Target uniaxial stress of Ti3Co2Si3 (Cmcm): scan over strain along [010] under uniaxial stress

The question was at which strain along [010] under uniaxial stress the uniaxial stress of Ti3Co2Si3 (Cmcm) would come to 2.248 GPa, with a tolerance of 0.500 GPa. Calculations with PBEsol in VASP 6.6.1 were used to answer it. Calculations were possible only at -2.4, -1.2, +1.2 and +2.4 %, so the search was restricted to these settings.

We started at -1.2 %, which gave -2.485 GPa. The value at that point was too low. Since more stretching needs more tensile stress, the next run used +2.4 %, which gave 4.660 GPa. A linear estimate from the last two runs put the target at about +1.2 %, so we ran at +1.2 %, the closest setting available. It gave 2.386 GPa. This was within the tolerance, and the search ended there.